**Finding the pressure at which Li2BiSbS4 (Pmma) attains a chosen density**

Using PET-OMAD-S in UPET 0.3.1, I searched for the pressure at which the calculated density of Li2BiSbS4 (Pmma) equals 4.909 g/cm³ to within 0.007 g/cm³. Calculations can be carried out only at the following settings: 0, 0.5, 1 and 1.5 GPa.

The first run, at 0 GPa, gave 4.859 g/cm³.

The value obtained so far was too low. Since pressure raises the density, I chose 0.5 GPa as the next setting, which gave 4.895 g/cm³.

The result approached the target but did not reach it. Going on to 1 GPa gave 4.931 g/cm³.

No available setting reached the target. The neighbouring settings 0.5 GPa and 1 GPa gave results on either side of 4.909 g/cm³, but neither fell within the tolerance. The closer of the two was 0.5 GPa, with 4.895 g/cm³, and a linear interpolation between them places the target at about 0.69 GPa.